Formation energy across crystals that contain molybdenum and the search for a target value

The task is to pick out, from 11 crystals that contain molybdenum, a crystal whose formation energy is -0.928 eV/atom within 0.020 eV/atom. Each candidate is calculated in turn with PBE+D3(BJ), using VASP. We already have the volume per atom of each candidate from earlier calculations. I have listed them here:

```
candidate     structure  volume per atom (Å³)
Mo4Te2SeS5           Pm                 19.27
TiMo3Se4S4           Pm                 18.71
TaReMo2Te4S4         Pm                 20.44
NbMo3Te4Se4        P3m1                 22.14
Mo2Te3Se           P3m1                 22.96
ReMoSe2S2          P3m1                 18.14
W2MoSe3S3            Cm                 18.67
WMo3Te7Se            Pm                 23.83
Nb2Mo2Se3S5        P3m1                 18.86
TaMoSeS3          P-6m2                 18.67
TiTaMo2S8          P3m1                 17.89
```

Among crystals that contain molybdenum, a larger volume per atom has mostly gone with a higher formation energy in earlier results. That helped decide which candidate to try.

1. Starting with WMo3Te7Se, the result was -0.231 eV/atom.
2. The result lies above the target. The next candidate was TaMoSeS3, with a smaller volume per atom of 18.67 Å³, and it gave -0.962 eV/atom.
3. Drawing a straight line through the last two results, the target should lie near a volume per atom of 18.91 Å³. The closest remaining candidate is Nb2Mo2Se3S5 (18.86 Å³), which gave -0.941 eV/atom.

With -0.941 eV/atom, Nb2Mo2Se3S5 meets the target of -0.928 eV/atom. In all, this took three runs.